### Finding a target band gap among films that contain tin

It is to be determined which of 16 films that contain tin reaches a band gap of 0.349 eV, with a tolerance of 0.060 eV. The calculations are run one candidate at a time in VASP, with PBEsol.

Values of mean nearest-neighbour distance, known for each candidate from previous calculations, are summarised in the following table.

```
candidate        crystal structure                     film  mean nearest-neighbour distance (Å)
SnPbTeSe(11-20)                R3m                    6.6 Å                                 2.80
SnS2(001)                    Fd-3m                    5.2 Å                                 2.47
Zr3Sn2O10(001)                   –   8 Å, Sn at the surface                                 2.01
SnSiO4(110)                 C222_1                    5.1 Å                                 1.71
HfSnS4(100)                   P2_1                   12.4 Å                                 2.45
SnSO(001)                    P2_13                    8.6 Å                                 2.14
SrSnP(001)                       –   9 Å, Sn at the surface                                 2.62
AgAuPdSn(100)               Pmn2_1                    9.4 Å                                 2.81
Ni2CuSn(010)                  Ama2                    9.2 Å                                 2.48
AgAu2Sn(11-20)               P-6m2                    4.2 Å                                 2.71
AuSn4(001)                       –  10 Å, Sn at the surface                                 2.77
SnPbTeS(11-20)                 R3m                    8.6 Å                                 2.75
SiGeSn2O8(010)                Cmm2                    9.6 Å                                 1.84
NiCu2Sn(100)                  Pmmn                    6.4 Å                                 2.56
SnAs(001)                rock salt                   11.4 Å                                 2.77
Mg2Sn(111)            antifluorite                    3.9 Å                                 2.86
```

For films that contain tin, earlier results indicate that the band gap is mostly smaller when the mean nearest-neighbour distance is larger. This trend was applied when selecting candidates.

The search is started with SnSiO4(110). Its band gap is found to be 2.673 eV. The result is above the target. Mg2Sn(111), whose mean nearest-neighbour distance is larger (2.86 Å), is calculated next, and 0.376 eV is obtained. Since the result lies within the tolerance of the target, the search among the crystals is ended here, after two runs.